Target: an electron affinity of 2.23 eV, within 0.10 eV, for one of 8 films with (010) faces that contain oxygen. Calculations are done one at a time with PBE in GPAW 26.7.0 with local orbitals. Geometries come from an earlier relaxation with PBEsol. Known band gap values for the candidates, from earlier calculations:

| candidate | crystal structure | film | band gap (eV) |
|---|---|---|---|
| Sc2TiSiO7(010) | Cm | 4.3 Å | 3.086 |
| ZrHf2O6(010) | – | 8 Å, Zr at the surface | 2.015 |
| Hf2WO6(010) | – | 8 Å, W at the surface | 1.503 |
| Ta2O5(010) | Cmmm | 13.0 Å | 0.744 |
| HfO2(010) | – | 8 Å, Hf at the surface | 1.913 |
| SnSiO4(010) | Cmmm | 12.9 Å | 1.417 |
| Hf2TiO6(010) | – | 8 Å, Ti at the surface | 2.240 |
| ZrHfO4(010) | Pmmn | 8.9 Å | 2.975 |

Among films with (010) faces that contain oxygen, a larger band gap mostly goes with a smaller electron affinity, according to earlier results. The choice follows this.

First candidate: SnSiO4(010), with an electron affinity of 5.70 eV. To bring the value down, Sc2TiSiO7(010) is chosen (band gap 3.086 eV, larger). Result: 2.17 eV. Close enough to 2.23 eV, so this crystal is the answer. Stopped after two runs.